Share of Pt replaced by Pd required for a target volume per atom in PtSi2 (Pnnm)

Calculations with HSE06 in the unnamed plane-wave code determine the share of Pt replaced by Pd at which the volume per atom of PtSi2 (Pnnm) comes to 15.67 Å³, within 0.01 Å³. The available settings are limited to 0, 25, 50, 75 and 100 %.

At 100 %, the first result is 15.63 Å³.

With the extreme setting, the first result was too low. The search therefore continued on the one remaining side with 75 %, which gave 15.67 Å³. The value is close enough to the target, so no further run is needed. The search took two runs.